This memo records a search for the strain along [001] under uniaxial stress at which CdS (zinc blende) reaches a mean nearest-neighbour distance of 2.5350 Å, give or take 0.0008 Å. All runs use Stillinger-Weber in LAMMPS. My runs are limited to -2, -1, 0, +1 and +2 %.

A first calculation at -1 % yields 2.5227 Å. Status: the value is too low. From physics, stretching a crystal usually moves its atoms apart. I therefore ran 0 % next, which returned 2.5266 Å. A linear estimate from the last two points puts the target near +2.2 %. I ran the closest setting, +2 %, and got 2.5353 Å. That is within tolerance, so I stopped there.

All runs from the steps above appear below in chronological order.

| strain (%) | mean nearest-neighbour distance (Å) |
|---|---|
| -1 | 2.5227 |
| 0 | 2.5266 |
| 2 | 2.5353 |